Screening of crystals of space group R3m for a given elastic constant C44

We looked for an elastic constant C44 of 44.72 GPa, within 2.00 GPa, among 14 crystals of space group R3m. One candidate at a time was calculated with MACE-MPA-0 in MACE. The following table reports, for each candidate, the mean nearest-neighbour distance obtained in earlier calculations.

\begin{tabular}{lr}
\hline
candidate & mean nearest-neighbour distance (Å) \\
\hline
Cu4SnAs10 & 2.43 \\
Ge4Te3Se & 2.74 \\
ZrTaSiC & 2.36 \\
Al5Sb2As3 & 2.51 \\
AlGa4P5 & 2.38 \\
CuGeAsSe & 2.40 \\
Li4InAg2Bi & 2.85 \\
Ta2Ni3Ru2Si8 & 2.41 \\
BaHfS2 & 2.59 \\
RbLuSO & 2.60 \\
AlGa4P2N3 & 2.06 \\
Sc3AlGaN5 & 2.17 \\
Zn3Ga2O6 & 1.98 \\
KTiPI & 2.80 \\
\hline
\end{tabular}

In earlier results for crystals of space group R3m, crystals whose mean nearest-neighbour distance is larger mostly have a lower elastic constant C44. We rely on this trend when selecting candidates.

The first calculation, for Ta2Ni3Ru2Si8, gave 37.60 GPa.

To raise the result, the next candidate needed a smaller mean nearest-neighbour distance. ZrTaSiC, with 2.36 Å, gave 44.55 GPa.

It is therefore the crystal that was looked for. The search required two runs.